### Searching films that contain gallium for a specified ionisation energy

Which of 11 films that contain gallium has an ionisation energy of 5.47 eV, within 0.02 eV, is determined by calculating the ionisation energy of one candidate at a time with PBE in ABINIT 10.8.3. The candidates and their band gap, known from earlier calculations, are as follows.

| candidate | crystal structure | film | band gap (eV) |
|---|---|---|---|
| AlGa3AsP3(010) | Cm | 3.9 Å | 1.91 |
| Ga3SbP2(010) | Imm2 | 18.2 Å | 0.51 |
| AlGa3As2P2(010) | Cm | 8.0 Å | 1.21 |
| Al5GaN6(10-10) | P31m | 9.4 Å | 2.76 |
| AlGa4P5(100) | Imm2 | 7.8 Å | 1.35 |
| AlGaPN(11-20) | R3m | 5.3 Å | 0.68 |
| Al4GaP5(11-20) | R3m | 7.8 Å | 1.39 |
| Al2Ga3As3P2(11-20) | R3m | 6.0 Å | 0.41 |
| Ga3AlAs4(11-20) | P3m1 | 10.1 Å | 1.23 |
| Al2Ga2AsP3(010) | Cm | 5.9 Å | 1.09 |
| AlGaInP3(010) | Cm | 6.0 Å | 0.68 |

Within films that contain gallium, earlier results associate a larger band gap mostly with a higher ionisation energy, which guides the choice.

Starting with AlGa3As2P2(010), the calculated ionisation energy is 5.26 eV. Since the value falls short of the target, the search moves to a larger band gap and takes AlGa4P5(100) (1.35 eV). Its result is 5.46 eV. The result agrees with the target of 5.47 eV within the tolerance, and this crystal is therefore the one that was sought.